Among 9 crystals of space group I-42m, one with a minimum direct gap of 1.29 eV within 0.08 eV is the goal. We compute the minimum direct gap candidate by candidate with PBEsol in the unnamed plane-wave code. The following table reports the formation energy of each candidate as known from earlier calculations.

```
candidate   formation energy (eV/atom)
Al2CuAgTe4                       -0.28
BaNa2SiTe4                       -0.83
Li3PS4                           -0.95
ScGaCu2S4                        -0.90
LaAl2BiO6                        -2.77
TiZnCu2S4                        -0.77
Ca2AlAgTe4                       -0.78
BaNa2SiS4                        -1.35
BaNa2SiSe4                       -1.16
```

The search draws on a trend among crystals of space group I-42m: in earlier results, those with a higher formation energy mostly show a smaller minimum direct gap.

First in line is Ca2AlAgTe4, with a calculated minimum direct gap of 1.73 eV.

Too high, so we pick a crystal with a higher formation energy. The choice is Al2CuAgTe4, at -0.28 eV/atom, which gives 0.59 eV.

A linear estimate calls for a formation energy of about -0.59 eV/atom. The nearest candidate still untried is TiZnCu2S4, at -0.77 eV/atom, and its result is 0.81 eV.

The search finds no crystal that meets the target. Its rule and the data collected so far limit the formation energy of the wanted crystal to the range from -0.78 eV/atom to -0.77 eV/atom, but the list of untried candidates contains none in that range. Ca2AlAgTe4 gives the nearest value, 1.73 eV.